We calculate the density of 16 crystals that contain lutetium one after another, with PBEsol in GPAW, until one lands within 0.3 g/cm³ of 12.4 g/cm³. The following list shows the mean atomic mass, known for all candidates.

```json
[
  {"candidate": "LuAu2B2C (I4/mmm)", "mean atomic mass (u)": 100},
  {"candidate": "Lu2YScO6 (R3)", "mean atomic mass (u)": 58},
  {"candidate": "LuTlSe2 (R-3m)", "mean atomic mass (u)": 134},
  {"candidate": "LuPtSb (half-Heusler)", "mean atomic mass (u)": 164},
  {"candidate": "LuYRu6C4 (P6/mmm)", "mean atomic mass (u)": 77},
  {"candidate": "LaLu2AlO6 (I4/m)", "mean atomic mass (u)": 61},
  {"candidate": "LuY2ScO6 (P-6m2)", "mean atomic mass (u)": 49},
  {"candidate": "LuCo3B2 (P6/mmm)", "mean atomic mass (u)": 62},
  {"candidate": "LuYF6 (Fm-3m)", "mean atomic mass (u)": 47},
  {"candidate": "Lu3InN (Pm-3m)", "mean atomic mass (u)": 131},
  {"candidate": "LuBS3 (R-3c)", "mean atomic mass (u)": 56},
  {"candidate": "LuV2BiO8 (I-4)", "mean atomic mass (u)": 51},
  {"candidate": "Lu2AlAs3 (P-6m2)", "mean atomic mass (u)": 100},
  {"candidate": "LuScAlInO6 (R3)", "mean atomic mass (u)": 46},
  {"candidate": "LaLuO3 (P-3m1)", "mean atomic mass (u)": 72},
  {"candidate": "K2LuCuI6 (Fm-3m)", "mean atomic mass (u)": 108}
]
```

The choice follows a trend seen in earlier results for crystals that contain lutetium. Those with a higher mean atomic mass mostly have a higher density.

The first calculation treats LuV2BiO8 and yields 7.1 g/cm³.

The value is too low. Next comes Lu3InN, with a higher mean atomic mass of 131 u, and it gives 11.0 g/cm³.

A linear estimate points to a mean atomic mass of roughly 160 u. The closest remaining candidate is LuPtSb, with 164 u. It yields 12.2 g/cm³.

The result matches the target of 12.4 g/cm³ within the tolerance. This is the crystal the search looks for.